Cs2TiCl6 (Fm-3m): setting the effective electron mass by changing the pressure

At which pressure does the effective electron mass of Cs2TiCl6 (Fm-3m) reach 1.598 mₑ, within 0.040 mₑ? Calculations with PBEsol in Quantum ESPRESSO answer this. Only the values 0, 1.5, 3, 4.5 and 6 GPa can be sampled in the calculations.

The starting point is 0 GPa. It gives 2.492 mₑ. Run one used the outermost setting, and the value came out too high. The remaining settings are all on one side. The search moved to 1.5 GPa. This run gave 2.111 mₑ. The last two runs, joined by a straight line, point to about 3.5 GPa. At 3 GPa, the nearest available setting, the result is 1.887 mₑ. From a straight line through the last two points, the target lies at about 4.9 GPa. The run at 4.5 GPa gives 1.722 mₑ. A straight line through the last two runs reaches the target at about 5.6 GPa. The nearest available setting is 6 GPa, which gives 1.604 mₑ. The value is within the tolerance. No further runs are needed. The search took five runs.